## Share of Ga replaced by Al needed for a given band gap in Ga3InSbAs3 (Cm)

The question here is at which share of Ga replaced by Al the band gap of Ga3InSbAs3 (Cm) reaches 0.69 eV, within 0.04 eV. It is answered with HSE06 calculations in the unnamed code. Structural relaxation was done separately, with r2SCAN, prior to the calculations reported here. Calculations for this entry are available only at 0, 33.3, 66.7 and 100 %.

Starting at 33.3 %, the calculation gives 1.07 eV. The value lies above the target. With only one point it is unclear in which direction to move, so the next run is at 100 %. It gives 1.50 eV. Since the step led away from the target, the next setting, 0 %, lies on the opposite side. It gives 0.68 eV. The value is close enough to the target of 0.69 eV, which ends the search after three runs. Exactly 0.69 eV would correspond, by interpolation between the runs, to about 0.9 %.